Determination of the pressure at which BeSO4 (I-4) attains a prescribed elastic constant C11

The question addressed here is which pressure yields an elastic constant C11 of 114.3 GPa for BeSO4 (I-4), within 4.0 GPa. It is answered by PBEsol calculations in Quantum ESPRESSO 7.5. The settings accessible to the calculations are restricted to 0, 4, 8, 12 and 16 GPa.

The first calculation, at 12 GPa, gives 138.4 GPa. As the value is too high and one run gives no indication of the direction to take, the calculation is repeated at 4 GPa, yielding 96.2 GPa.

Assuming a linear dependence between the last two points, the target would be reached at about 7.4 GPa. At 8 GPa, the nearest setting available, 116.1 GPa is obtained. Since the deviation from 114.3 GPa is within the tolerance, this setting was accepted and the search was terminated after three runs.